Among 10 crystals that contain cadmium, is there one whose maximum zone-centre phonon frequency without LO shift comes to 360 cm⁻¹, within 20 cm⁻¹? The maximum zone-centre phonon frequency without LO shift of each candidate is worked out in turn, using MACE-MPA-0 in MACE. For every candidate, the mean atomic mass is known in advance:

| candidate | mean atomic mass (u) |
|---|---|
| CdZnS2 (R3m) | 60.5 |
| Al3InCd2O8 (Cm) | 39.2 |
| Cd2Hg2SeS3 (P3m1) | 100.1 |
| CdZnS2 (P3m1) | 60.5 |
| CdSi2 (R-3m) | 56.2 |
| CdZnS2 (P-4m2) | 60.5 |
| MnCd5Te4Se2 (Cm) | 107.1 |
| CaZnCd2O4 (P3m1) | 49.3 |
| CdHgC2O6 (R-3) | 43.3 |
| Mn2CdTe3 (P-6m2) | 100.8 |

Among crystals that contain cadmium, a higher mean atomic mass has usually gone together with a lower maximum zone-centre phonon frequency without LO shift. That pattern steers the search.

1. Beginning with CaZnCd2O4, we obtain a maximum zone-centre phonon frequency without LO shift of 499 cm⁻¹.
2. Too high, so we turn to a higher mean atomic mass, choosing CdZnS2 (R3m) (60.5 u), which gives 305 cm⁻¹.
3. Joining the last two results with a straight line gives a mean atomic mass of about 57.3 u for the target, and among the remaining crystals CdSi2 (56.2 u) lies nearest. Its result is 368 cm⁻¹.

This crystal is the one the search set out to find.